**Reaching a wanted volume per atom in Ni3PtSi4 (R3): a scan of the pressure**

The aim is to find the pressure at which the volume per atom of Ni3PtSi4 (R3) reaches 11.83 Å³, within 0.03 Å³. Calculations with PET-OMAD-S in UPET are used to answer this. At settings other than 0, 3, 6 and 12 GPa, no runs could be done.

Starting at 0 GPa gives a value of 12.03 Å³.

Up to this point the value was too high. It is known that pressure lowers the volume per atom, so the search moved to 3 GPa and obtained 11.84 Å³. The difference from the target is within the tolerance, and the search was complete after two runs.